# Finding the pressure at which Co3MoSi3Ge (R3) reaches a target density

At which pressure does the density of Co3MoSi3Ge (R3) come to 7.39 g/cm³, within 0.01 g/cm³? This was determined from PBE calculations in VASP. Within this study, runs can be made at 0, 2, 4 and 6 GPa and at no other setting.

We started at 0 GPa, which gives 7.16 g/cm³.

At this stage the result was too low. It is known that pressure raises the density, so 4 GPa was chosen next, giving 7.32 g/cm³.

From a straight line through the two most recent points, the target lies at roughly 5.7 GPa. At 6 GPa, the closest setting available, we obtain 7.39 g/cm³.

This lies within the tolerance, and the search for 7.39 g/cm³ ended after three runs.